In this example we ask which of 12 crystals of space group I-4 has a maximum zone-centre phonon frequency without LO shift of 360 cm⁻¹, within 20 cm⁻¹. The maximum zone-centre phonon frequency without LO shift is calculated for one candidate at a time, using MACE-MPA-0 in MACE 0.3.16.

The following table lists the known mean atomic mass of each crystal.

```
candidate,mean atomic mass (u)
BiAsO4,57.98
ScNbGe2O8,34.26
LiLaZrHfO6,51.16
Y2WSiO8,43.14
ZnAlGaSe4,68.28
YHf2TaO8,62.90
MgZnGe2Sb4,90.25
MgZnPb2Sb4,123.89
MgZnSi2Sb4,79.11
LaHf2TaO8,67.07
Li2CdSiSe4,58.78
MgZnSn2Sb4,101.77
```

It helps to know a trend seen in earlier results for crystals of space group I-4: a higher mean atomic mass usually comes with a lower maximum zone-centre phonon frequency without LO shift. We rely on this trend when picking candidates.

A first calculation is made for LiLaZrHfO6. The result is 782 cm⁻¹. Because this is too high, the next run is for MgZnGe2Sb4, a crystal with a higher mean atomic mass (90.25 u). It yields 246 cm⁻¹. The last two results define a straight line, which reaches the target at a mean atomic mass of approximately 81.94 u. The remaining candidate nearest to this is MgZnSi2Sb4, with 79.11 u, and it gives 304 cm⁻¹. From a straight line through the last two results we estimate a mean atomic mass of about 68.35 u. The best match among the remaining crystals is ZnAlGaSe4 (68.28 u), for which we find 337 cm⁻¹. A linear estimate from the last two results suggests a mean atomic mass of roughly 60.73 u. Among those left, Li2CdSiSe4 is the nearest, at 58.78 u. Its result is 370 cm⁻¹. Its value matches the target of 360 cm⁻¹ within the tolerance, so this crystal is the one we sought.